### Control of transverse speed of sound in SiGe (zinc blende) by share of Ge replaced by C

We determine the share of Ge replaced by C at which the transverse speed of sound of SiGe (zinc blende) reaches 5.30 km/s to within 0.20 km/s, using PET-OMAD-S calculations in UPET 0.3.1. Runs are available exclusively at 0, 25, 50, 75 and 100 %, and no intermediate settings were examined.

The search begins at 50 %, where the value is 4.05 km/s.

The value so far is below the target. To establish the direction of change, a second run is made at 0 %, returning 3.43 km/s.

The last step went the wrong way, so 75 %, on the other side, is tried next, returning 5.38 km/s.

Agreement with 5.30 km/s is thus achieved within the tolerance, concluding the search after three runs.